# Searching crystals of space group Imma for a chosen bulk modulus

Out of 11 crystals of space group Imma, one with a bulk modulus of 101.36 GPa is sought, within 6.00 GPa. Each candidate is calculated in turn with PBEsol in the unnamed code.

Earlier calculations give the volume per atom for each candidate, as listed below.

| candidate | volume per atom (Å³) |
|---|---|
| TaAlCu | 14.152 |
| AlCuW | 13.222 |
| PtSnSe4 | 25.006 |
| LiInTe2 | 26.181 |
| Y2Cu2SeSO2 | 15.249 |
| MgCoGeO4 | 10.274 |
| PtSnS4 | 21.922 |
| Ca3GeO | 20.401 |
| InRuPb | 22.132 |
| PtSnTe4 | 30.334 |
| Si2Ge | 20.866 |

In crystals of space group Imma, as earlier results show, the bulk modulus mostly falls as the volume per atom rises: a larger volume per atom goes with a lower bulk modulus. This guides the search.

First comes TaAlCu, with a bulk modulus of 183.74 GPa.

Too high. The search moves to a larger volume per atom and takes PtSnS4 (21.922 Å³). Its result is 45.00 GPa.

A linear estimate through the last two points gives a volume per atom of about 18.766 Å³. The nearest candidate still untried is Ca3GeO, at 20.401 Å³, and it gives 62.47 GPa.

Joining the last two results by a straight line suggests a volume per atom of about 17.015 Å³. Y2Cu2SeSO2, at 15.249 Å³, is the nearest remaining candidate and gives 96.40 GPa.

That matches the target of 101.36 GPa, so this is the crystal sought. The search stops here.